Adjusting the biaxial strain in the (11-20) plane to obtain a target minimum direct gap for Al2AsP (R3m)

The aim was to find the biaxial strain in the (11-20) plane at which the minimum direct gap of Al2AsP (R3m) reached 2.00 eV within 0.02 eV. This was determined from PBE calculations in CP2K. The grid of settings comprised 0, +0.75, +1.5 and +2.25 % only.

At 0 %, the initial calculation yielded 2.10 eV.

Since the result from the extreme setting used first was too high, all remaining candidates lay on one side of it. The run with +0.75 % followed and yielded 2.00 eV. This was within the tolerance, and the search ended.